The question is which of 11 elemental crystals has a longitudinal speed of sound of 5.63 km/s to within 0.10 km/s. The longitudinal speed of sound is obtained candidate by candidate from PBEsol calculations in CP2K. We begin from the volumes per atom obtained in earlier calculations, shown for each candidate in the table that follows.

```
candidate,structure,volume per atom (Å³)
Ni,fcc,10.5
Hf,P6/mmm,21.7
Hf,fcc,21.8
Ta,bcc,17.7
Ge,diamond,23.8
Rh,fcc,13.6
Re,hcp,14.6
Ti,hcp,16.8
Al,fcc,16.4
Al,P6_3/mmc,16.5
Fe,bcc,11.0
```

Among elemental crystals, a larger volume per atom has mostly gone together with a lower longitudinal speed of sound in earlier results. This trend, which we apply only within elemental crystals, guides our choice.

We start with Al (fcc) and obtain a longitudinal speed of sound of 6.76 km/s. The value is too high. A larger volume per atom should help, so we take Hf (P6/mmm), whose volume per atom is 21.7 Å³, and obtain 3.81 km/s. A straight line through the last two results puts the target at a volume per atom of about 18.4 Å³. Of the candidates left, Ta comes nearest with 17.7 Å³, and it gives 4.20 km/s. That is too low, so the next candidate should have a smaller volume per atom: Al (P6_3/mmc), with 16.5 Å³, which gives 6.59 km/s. A linear estimate based on the last two results gives a volume per atom of about 17.0 Å³, and Ti, with 16.8 Å³, is closest among the remaining candidates. Its result is 6.04 km/s. After five runs, the search stops without finding the crystal it was meant to find. The rule behind the search and the values obtained so far place the wanted volume per atom between 16.8 Å³ and 17.7 Å³, but no remaining candidate has a volume per atom in that range. Of the crystals computed, Ti came closest, with 6.04 km/s.